**Which biaxial strain in the (001) plane gives the volume per atom we want for ZrH (P4_2/mmc)**

We want the biaxial strain in the (001) plane at which ZrH (P4_2/mmc) has a volume per atom of 13.23 Å³, to within 0.02 Å³. To find it we run PET-MAD-S 1.6 in UPET at several settings. Only -0.8, 0, +0.8 and +1.6 % are available as settings for a run.

We start at 0 % and get 13.16 Å³.

The value so far is too low. Since stretching a crystal usually gives it more volume, the next setting to try is +0.8 %, which gives 13.27 Å³.

We stop here with no setting that works. The results for 0 % and +0.8 % lie on either side of 13.23 Å³, and these two settings are next to each other, so there is nothing in between to try. Neither is within the tolerance. The closest is +0.8 %, giving 13.27 Å³, and a straight line between the two results crosses the target at about +0.51 %.